Using VASP with RPBE, we change the volume per atom for Na (bcc) until its pressure lies within 0.1 GPa of 1.2 GPa. Runs can be done only at 34.668, 36.244, 37.819, 39.395, 40.971, 42.547 and 44.123 Å³.

The first run, at 39.395 Å³, gives 0.0 GPa.

The value so far is too low. Since a smaller volume means a higher pressure, the next setting is 34.668 Å³, which gives 1.2 GPa. The result is close enough to 1.2 GPa, and the search ends here.